Finding the right biaxial strain in the (11-20) plane for a chosen density in In3Ni2 (P-3m1)

At which biaxial strain in the (11-20) plane does the density of In3Ni2 (P-3m1) reach 8.99 g/cm³, within 0.01 g/cm³? Calculations with LDA in SIESTA can answer this. Runs were possible at a fixed set of settings only. These were 0, +0.5, +1 and +1.5 %.

The search begins at 0 %, with a result of 9.09 g/cm³. The search tries +1 % next and gets 8.99 g/cm³. The reason for this choice is simple. The value was too high, and stretching a crystal usually lowers its density. This is close enough to the target of 8.99 g/cm³. The search stops after two runs.